At what pressure does the mean nearest-neighbour distance of PbSe (CsCl type) reach 3.22 Å, within 0.01 Å? We answer this with r2SCAN calculations in the unnamed plane-wave code. Only a fixed set of settings can be run: 0, 2, 4 and 6 GPa.

At 0 GPa, the first run gives 3.26 Å.

The last value was too high. Since pressure usually brings the atoms closer together, the right move is toward 2 GPa. The result there is 3.22 Å. Good, that is within the tolerance. No more runs are needed.